Finding a crystal with a set minimum direct gap among crystals that contain cadmium

Which of 9 crystals that contain cadmium has a minimum direct gap of 1.22 eV, within 0.08 eV? To answer this, the minimum direct gap was calculated one candidate at a time using PBE+D3(BJ) in GPAW 26.7.0. The table below gives the formation energy for each candidate, taken from earlier calculations.

<table>
<tr><th>candidate</th><th>structure</th><th>formation energy (eV/atom)</th></tr>
<tr><td>ZnCdAsI</td><td>P3m1</td><td>-0.316</td></tr>
<tr><td>Mg2Cd2TeSe3</td><td>Cm</td><td>-0.799</td></tr>
<tr><td>ZnCdBr4</td><td>C2/m</td><td>-1.043</td></tr>
<tr><td>MgCdI4</td><td>C2/m</td><td>-1.131</td></tr>
<tr><td>Cd2Hg2I5Cl3</td><td>Pmm2</td><td>-0.802</td></tr>
<tr><td>ZnCd2SnO4</td><td>Pmm2</td><td>-1.140</td></tr>
<tr><td>MgCdPI</td><td>P3m1</td><td>-0.494</td></tr>
<tr><td>Cd2SeS</td><td>R3m</td><td>-0.618</td></tr>
<tr><td>Cd2I3Cl</td><td>R-3m</td><td>-0.946</td></tr>
</table>

Among crystals that contain cadmium, previous results suggest that when the formation energy is higher, the minimum direct gap is mostly smaller, so this relation was used to select candidates.

1. Starting with MgCdI4, the minimum direct gap comes out as 2.49 eV.
2. The value is above the target, so the search moves to a candidate with a higher formation energy. This is Cd2Hg2I5Cl3, whose formation energy is -0.802 eV/atom, and it gives 1.26 eV.

As this falls within the allowed deviation from 1.22 eV, this crystal is the one that was sought, and the search stopped here.